# Finding the share of Cl replaced by Br that gives K2WCl6 (Fm-3m) a wanted lattice parameter a

At what share of Cl replaced by Br does K2WCl6 (Fm-3m) have a lattice parameter a of 10.307 Å, to within 0.080 Å? I find out with calculations in GPAW, using PBE. Calculations can be done at 0, 16.7, 83.3 and 100 % and at no other settings.

The run at 0 % comes first and gives 9.943 Å. I began at an extreme setting, and the value came out too low. That leaves the settings on a single side, and of these I take 83.3 % next. The result is 10.462 Å. The results at 0 % and 83.3 % fall on either side of the target. A run at 16.7 %, in between, gives 10.063 Å. Since the settings 16.7 % and 83.3 % are adjacent and bracket 10.307 Å without either coming within the tolerance, no setting satisfies the target. I take 83.3 %, with 10.462 Å, as the closest result. Linear interpolation between the two suggests about 57 %.

I list all runs described above in the order in which I made them.

| share replaced (%) | a (Å) |
|---|---|
| 0 | 9.943 |
| 83.3 | 10.462 |
| 16.7 | 10.063 |